To find a crystal with a band gap of 1.19 eV within 0.08 eV among 9 crystals of space group P2, candidates are calculated one after another with HSE06 in VASP. Geometries come from a separate, earlier relaxation with PBE+D3(BJ).

Known values of mean atomic mass for the candidates are as follows.

```
candidate   mean atomic mass (u)
TiBr3Cl                       65
HfTiBr8                       87
ScTaCl8                       51
HfSnI8                       131
HfTiCl8                       51
HfTiBr6Cl2                    78
TiSnI8                       118
TiBr2Cl2                      56
HfTiI8                       124
```

The choice is guided by earlier results for crystals of space group P2: in these, a higher mean atomic mass mostly comes with a smaller band gap. Calculation starts with TiBr3Cl, whose band gap comes out at 2.84 eV. The value is too high, which points to a higher mean atomic mass. The next candidate, HfTiI8 at 124 u, gives 1.85 eV. A value that is too high calls for a higher mean atomic mass, so HfSnI8, whose mean atomic mass is 131 u, is calculated next, giving 1.19 eV. This crystal is the one sought, which ends the search after three runs.